We want the biaxial strain in the (001) plane at which ZrHf2TiO8 (P-42m) has a density of 7.941 g/cm³, with a tolerance of 0.020 g/cm³. Each run is a MACE-MPA-0 calculation in MACE 0.3.16. Only the following settings can be used in a run: -2.4, -1.2, 0, +1.2 and +2.4 %.

The first run, at 0 %, gives 7.823 g/cm³. The next run uses -2.4 % and gives 8.029 g/cm³. This choice follows from two facts: the value so far is too low, and stretching a crystal usually lowers its density. A straight line through the last two runs reaches the target at about -1.4 %. The nearest available setting is -1.2 %, and it gives 7.931 g/cm³. This is within the tolerance, so the search ends.